Calculations with HSE06 in the unnamed plane-wave code are used to find the biaxial strain in the (001) plane that brings the band gap of GeN2 (Pa-3) to 3.74 eV, within 0.02 eV. All structures used here had first been relaxed with r2SCAN. Calculations can be done at 0, +0.5, +1 and +1.5 % and at no other setting.

The first value, obtained at 0 %, is 3.85 eV. A value that is too high at the outermost setting leaves a single direction open. The search therefore continues with +0.5 % and obtains 3.74 eV. This is within the tolerance, and the search ends.